**Searching crystals that contain gallium for a given estimated Vickers hardness**

The search covers 9 crystals that contain gallium. For each candidate, UPET calculates the estimated Vickers hardness with PET-MAD-S 1.6. The target is 8.2 GPa, with a tolerance of 0.1 GPa. The following table lists the mean nearest-neighbour distance of each candidate. These values come from earlier calculations.

| candidate | structure | mean nearest-neighbour distance (Å) |
|---|---|---|
| GaP | R-3m | 2.291 |
| Al2GaIn5Sb2As6 | Pm | 2.577 |
| Al2Ga2InP5 | R3m | 2.379 |
| Al2GaP3 | P3m1 | 2.365 |
| Al3GaSbAs3 | R3m | 2.498 |
| Ga4B2Sb3P3 | P1 | 2.216 |
| Ga5Sb3P2 | Imm2 | 2.460 |
| Ga4SbAsP2 | Pmm2 | 2.428 |
| Ga3SbAs2 | I-4m2 | 2.504 |

In earlier results for crystals that contain gallium, the mean nearest-neighbour distance and the estimated Vickers hardness mostly move in opposite directions. Candidates with a larger mean nearest-neighbour distance are therefore expected to have a lower estimated Vickers hardness. This guides the choice. The search begins with GaP, which gives an estimated Vickers hardness of 7.7 GPa. Since the value is too low, the next crystal needs a smaller mean nearest-neighbour distance. Ga4B2Sb3P3 has a mean nearest-neighbour distance of 2.216 Å. Its calculated value is 8.2 GPa. Its result matches the target of 8.2 GPa within the tolerance. This crystal is the one sought.